At which share of Pt replaced by Pd does PtSi (Pnma) reach a mean nearest-neighbour distance of 2.4159 Å, within 0.0020 Å? We answer this with HISS calculations in the unnamed plane-wave code. Any run has to use one of 0, 25, 50, 75 and 100 %.

We start at 100 % and obtain 2.4370 Å. Starting from an extreme setting left just one direction open once the first value proved too high. Next in line is 50 %, which yields 2.4111 Å. The target lies between the results at 50 % and 100 %, so the next run is at 75 %. It gives 2.4188 Å. No setting reaches the target. 50 % and 75 % are neighbours, and 2.4159 Å lies between their results, yet neither falls within the tolerance. The closest is 75 %, with 2.4188 Å, and a straight line between the two results meets the target at about 66 %.